### The strain along [010] under uniaxial stress that gives Bi3Se4Br (C2/m) a chosen minimum direct gap

This entry records a search for the strain along [010] under uniaxial stress at which Bi3Se4Br (C2/m) attains a minimum direct gap of 1.00 eV to within 0.01 eV, using BLYP+D3(BJ) in SIESTA. Before these calculations, each structure was relaxed with PBEsol. Calculations for this entry are available only at -1.6, -0.8, 0, +0.8 and +1.6 %.

The search begins at 0 %, where the result is 1.09 eV. The value is too high so far, and with a single data point the direction is not yet known. The second run, at -0.8 %, comes out at 1.14 eV. By a linear estimate from the last two runs, the target should lie near +1.44 %. Using the closest available setting, +1.6 %, gives 1.01 eV. With this the result falls inside the tolerance, so no further runs are needed.